This search looks for the biaxial strain in the (001) plane that gives In3AuSn (Cm) a strain normal to the plane of −0.9 %, allowing 0.3 %. All runs are done in VASP with PBEsol. Only the settings -2.4, -1.2, +1.2 and +2.4 % are accessible to the calculations.

Starting point: −2.4 %, with a result of 3.6 %. With the result too high, the search turns to the side indicated by physics: a crystal that is stretched in a plane usually gets thinner across it. Accordingly, −1.2 % is run next and returns 1.6 %. By a linear estimate through the last two points, the target lies at about +0.3 %. The next run uses +1.2 % and yields −1.0 %. The result matches −0.9 % within the tolerance. The search ends here.